Target formation energy for Si5SnN8 (Pm) through adjustment of the share of Si replaced by Ge

We want to find the share of Si replaced by Ge at which Si5SnN8 (Pm) has a formation energy of -1.007 eV/atom, give or take 0.040 eV/atom. The runs use PET-OMAD-S+D3(BJ) in UPET. The choice is limited to 0, 40, 60, 80 and 100 %. Runs at other settings are not possible.

A first run at 100 % yields -0.168 eV/atom.

Because the first run already sat at the end of the range and came out too high, every remaining setting lies on one side of it. We therefore continued with 80 % and obtained -0.322 eV/atom.

Still short of the target, though the direction is right. A run at 60 % gives -0.505 eV/atom.

The last two points, joined by a straight line, suggest about 5 %. We take the nearest available setting, 0 %, which gives -1.009 eV/atom.

That is close enough to the target of -1.007 eV/atom, and the search stops after four runs.